At which strain along [0001] under uniaxial stress does the transverse strain of MgZn2CdS4 (P3m1) reach -0.910 %, within 0.090 %? We answer this with PBEsol calculations in Quantum ESPRESSO. Only the settings -3, -1.5, +1.5 and +3 % are available for runs.

At +1.5 %, the first calculation yields -0.525 %. The value so far is too high. Since a crystal that is stretched in one direction usually shrinks across it, the search moves to +3 %, which gives -0.853 %. The search ends at +3 % with -0.853 %, close enough to -0.910 %, after two runs.